Aim: among 13 crystals that contain selenium, find one with a band gap of 1.482 eV (tolerance 0.100 eV). Each candidate is calculated in turn with G0W0@PBE, using VASP. These calculations use geometries relaxed earlier with LDA. Known mean atomic mass for all candidates:

```
candidate,structure,mean atomic mass (u)
MgZn2Se3,P3m1,65
Zn2SeS,P-4m2,60
Zn3CdSe3S,R3m,72
LiAlSe2,R-3m,48
K2Se,antifluorite,52
K2Se3,Cmc2_1,63
Mg3SeS2,P3m1,36
Be2TeSe,Cm,56
CaSe,rock salt,60
ZrHfSe4,P-4m2,98
PbSe,rock salt,143
Zn2SeS,P3m1,60
CdSe,zinc blende,96
```

Earlier results for crystals that contain selenium show that those with a higher mean atomic mass mostly have a smaller band gap. Used this to choose the next candidate.

For Zn3CdSe3S, taken first, the calculated band gap is 2.178 eV. Result above target. Next candidate CdSe, whose mean atomic mass of 96 u is higher. It gives 1.421 eV. This crystal meets the target of 1.482 eV. Search ended after two runs.